Selection of a crystal by transverse speed of sound from crystals of three elements

Among 11 crystals of three elements, we search for one with a transverse speed of sound of 2.34 km/s, within 0.10 km/s. Candidates are calculated one at a time with PBEsol in Quantum ESPRESSO 7.5. Each candidate's mean atomic mass is already available, as listed below.

| candidate | mean atomic mass (u) |
|---|---|
| ScAlIn2 (P4/mmm) | 75.39 |
| SrCa2Te3 (P-3m1) | 91.76 |
| Cd2HgS3 (P3m1) | 86.93 |
| AlBAs2 (R3m) | 46.91 |
| InAlSb2 (P3m1) | 96.33 |
| Zn2TeSe (P3m1) | 84.33 |
| ZrTiC2 (P4/mmm) | 40.78 |
| BaPbSe2 (P4/mmm) | 125.62 |
| K2ClF (P4/mmm) | 33.16 |
| ScAlAu2 (Heusler) | 116.47 |
| LiGaC (half-Heusler) | 29.56 |

In crystals of three elements, earlier results link a higher mean atomic mass mostly to a lower transverse speed of sound. This trend guides which candidate comes next.

The search begins with ScAlAu2, at 1.53 km/s. To raise the result, InAlSb2 is chosen for its lower mean atomic mass of 96.33 u. It gives 2.18 km/s. A straight line through the last two points meets the target at a mean atomic mass of about 91.37 u, so SrCa2Te3 (91.76 u) is next. It gives 2.28 km/s. This is within tolerance of the target, 2.34 km/s, so this crystal is the one sought. The search took three runs.